Our question concerns Y2GaInN4 (P-42m): which biaxial strain in the (100) plane yields a volume per atom of 15.882 Å³ within 0.010 Å³? We proceed by running PBE calculations in VASP. Since calculations could be done at -1.5, -0.75, 0, +0.75 and +1.5 % only, the question must be answered among these values.

At 0 %, the starting point, the result is 16.043 Å³.

With the value too high, the relevant fact is that stretching a crystal usually gives it more volume. Accordingly the next run uses −0.75 %, giving 15.964 Å³.

Fitting a straight line to the last two runs puts the target at about −1.53 %. We take −1.5 %, as close as we can get, and find 15.877 Å³.

We have thus reached 15.882 Å³ within the tolerance, and the search finishes here.